### Biaxial strain in the (0001) plane required for a target band gap in Ba2H3NO6 (P-62m)

The question was at which biaxial strain in the (0001) plane the band gap of Ba2H3NO6 (P-62m) reached 4.497 eV, within 0.020 eV. It was answered with HSE06@PBE calculations in GPAW. The geometries used here came from an earlier relaxation with PBEsol. Runs were available for 0, +1.2, +2.4 and +3.6 %, and only for these.

A first run was made at +3.6 %. It gave 4.802 eV. The first run used a setting at one end of the range and gave a value that was too high. The search therefore moved to the only side left and tried +2.4 %, which gave 4.692 eV. Taking a straight line through the previous two runs, the target lay at about +0.3 %. 0 % was the nearest setting available and gave 4.488 eV. Since this met the target within the tolerance, the search was complete after three runs.

All runs are collected in the table below, in the sequence in which they were performed.

| strain (%) | band gap (eV) |
|---|---|
| 3.6 | 4.802 |
| 2.4 | 4.692 |
| 0 | 4.488 |